A Young's modulus of 262.0 GPa, within 9.0 GPa, is the target of this search among 9 crystals that contain cobalt. For each candidate, the Young's modulus is obtained from a separate r2SCAN calculation in GPAW. The volume per atom of each candidate, known from earlier calculations, is listed below.

```
candidate     structure  volume per atom (Å³)
AlGaCo     half-Heusler                 14.77
FeCo            WC type                 10.01
CoRu2W           P4/mmm                 13.27
MnCo2Ge         Heusler                 11.56
LiCo2Si         Heusler                 10.03
CoH           rock salt                  6.30
LiCoIrSi          F-43m                 11.17
ZrCoAs     half-Heusler                 16.30
Al2Co            I4/mmm                 12.58
```

For crystals that contain cobalt, it is known from earlier results that a larger volume per atom is mostly accompanied by a lower Young's modulus. This trend is used to select the next candidate. The search starts with LiCoIrSi, which gives 310.2 GPa. This result is above the target, so a crystal with a larger volume per atom is taken next: Al2Co, whose volume per atom is 12.58 Å³. It gives 176.9 GPa. A linear estimate from the last two results places the target near a volume per atom of 11.68 Å³. The closest remaining candidate is MnCo2Ge, at 11.56 Å³, which yields 277.3 GPa. The search was concluded without a match after three runs. Based on the results obtained and the rule used to guide the search, the sought crystal is expected to have a volume per atom between 11.56 Å³ and 12.58 Å³, but none of the untried candidates falls within this range. The closest result was obtained for MnCo2Ge, with 277.3 GPa.